### Progress on a search of crystals of three elements by energy of the first bright exciton

Which of the 10 crystals of three elements reaches an energy of the first bright exciton of 4.92 eV, within 0.10 eV? We answer this by calculating candidates one at a time with G0W0+BSE in VASP 6.6.1. Before these calculations, the structures had already been relaxed with HSE06. The table below lists the refractive index at 589 nm with excitons of each candidate, taken from earlier calculations.

```
candidate                  refractive index at 589 nm, with excitons
ScBN2 (R3m)                                                    2.768
Zr3TiO8 (I-42m)                                                2.310
TiSi3O8 (P3m1)                                                 1.538
Ti3SiO8 (P3m1)                                                 1.691
SiGeO4 (I-4)                                                   1.569
NaNbO3 (cubic perovskite)                                      2.442
Li2SnF6 (P321)                                                 1.420
TiSiO4 (F-43m)                                                 1.538
SiPbO4 (F-43m)                                                 1.575
NbAlO4 (C2/m)                                                  1.984
```

For crystals of three elements, previous results suggest that the refractive index at 589 nm with excitons and the energy of the first bright exciton tend to move in opposite directions: a higher refractive index at 589 nm with excitons mostly means a lower energy of the first bright exciton. The search makes use of this.

We started with ScBN2, which gives 3.63 eV.

Too low. We therefore moved to a lower refractive index at 589 nm with excitons and took Zr3TiO8, with 2.310. It yields 4.96 eV.

The result lies close enough to 4.92 eV, which makes this crystal the one we wanted. The search ended after two runs.